This study searches 15 crystals that contain sulfur for an isotopically pure lattice thermal conductivity at 300 K of 19 W/(m K) within 1 W/(m K). Each candidate is evaluated in turn with r2SCAN as implemented in the unnamed plane-wave code.

Each candidate is listed below together with its mean atomic mass, which is known beforehand.

```json
[
  {"candidate": "Zn3CdSeS3", "structure": "R3m", "mean atomic mass (u)": 60.5},
  {"candidate": "BeHg2S3", "structure": "Imm2", "mean atomic mass (u)": 84.4},
  {"candidate": "Zn4SeS3", "structure": "Pmm2", "mean atomic mass (u)": 54.6},
  {"candidate": "ZnCd2S3", "structure": "P3m1", "mean atomic mass (u)": 64.4},
  {"candidate": "ZrHf3S8", "structure": "P2/m", "mean atomic mass (u)": 73.6},
  {"candidate": "AlCuSeS", "structure": "I2_12_12_1", "mean atomic mass (u)": 50.4},
  {"candidate": "Zn3Cd3Se2S4", "structure": "P3m1", "mean atomic mass (u)": 68.3},
  {"candidate": "Zn5Se4S", "structure": "R3m", "mean atomic mass (u)": 67.5},
  {"candidate": "Cu2ZnSnS4", "structure": "P-42c", "mean atomic mass (u)": 54.9},
  {"candidate": "MgPb2SeS2", "structure": "P-3m1", "mean atomic mass (u)": 97.0},
  {"candidate": "Ba3SeS2", "structure": "P-3m1", "mean atomic mass (u)": 92.5},
  {"candidate": "Zn2SO", "structure": "Pmc2_1", "mean atomic mass (u)": 44.7},
  {"candidate": "Cu2HgSnS4", "structure": "I-42m", "mean atomic mass (u)": 71.8},
  {"candidate": "YCuS2", "structure": "Pnma", "mean atomic mass (u)": 54.1},
  {"candidate": "CuInS2", "structure": "P3m1", "mean atomic mass (u)": 60.6}
]
```

The choice of candidates is guided by the observation, from earlier results for crystals that contain sulfur, that a higher mean atomic mass tends to coincide with a lower isotopically pure lattice thermal conductivity at 300 K.

The first candidate, CuInS2, gives an isotopically pure lattice thermal conductivity at 300 K of 5 W/(m K). With the value too low, a lower mean atomic mass is sought, and AlCuSeS (50.4 u) is selected. It returns 6 W/(m K). The result is below the target, so Zn2SO, with a lower mean atomic mass of 44.7 u, is calculated next and gives 19 W/(m K). The result agrees with 19 W/(m K) within the tolerance, so this crystal is the one sought.